**Setting the band gap of WTe2 (P6_3/mmc) by adjustment of the number of layers**

We seek the number of layers at which WTe2 (P6_3/mmc) attains a band gap of 1.119 eV, within 0.005 eV, using r2SCAN+rVV10 calculations in VASP 6.6.1. Calculations are, however, available only at 1, 2, 3 and 4 layers, so the answer must be drawn from these settings alone.

At 3 layers, the calculation yields 1.095 eV. This is too low, and a single run does not show in which direction to proceed, so a second run is made at 2 layers. It gives 1.116 eV. This agrees with the target of 1.119 eV to within the tolerance, and the search ends after two runs.